Which of 8 crystals of space group Cmcm that contain nitrogen has a shear modulus of 67.91 GPa (tolerance 3.00 GPa)? Candidates are evaluated sequentially with PET-OMAD-S in UPET.

For each candidate, the formation energy is available from earlier calculations and is given in the table below.

\begin{tabular}{lr}
\hline
candidate & formation energy (eV/atom) \\
\hline
YSc2In2N5 & -1.0844 \\
Ca2AuN & -0.8449 \\
Sc3AlGaN5 & -1.4699 \\
Zr3AlN & -1.0850 \\
Mg3VN3 & -0.9006 \\
TiNb2N3 & -1.5275 \\
Zr2HfN3 & -1.9657 \\
LiTi2N3 & -1.4993 \\
\hline
\end{tabular}

For crystals of space group Cmcm that contain nitrogen, a lower shear modulus is mostly found together with a higher formation energy, according to earlier results. Candidates are chosen accordingly.

1. The first calculation, for Ca2AuN, yields 34.88 GPa.
2. The result is too low. Next is a crystal with a lower formation energy: Zr3AlN, with −1.0850 eV/atom. It gives 75.71 GPa.
3. The last two points, taken as linear, give a formation energy of about −1.0391 eV/atom for the target. The nearest remaining candidate, YSc2In2N5 with −1.0844 eV/atom, gives 110.63 GPa.
4. The rule of thumb fails for YSc2In2N5, showing that formation energy is an incomplete guide. Further candidates are evaluated. Since the result is too high, the next candidate has a higher formation energy. Mg3VN3, with −0.9006 eV/atom, gives 68.48 GPa.

As this result lies within tolerance of the target value, this crystal is the one sought.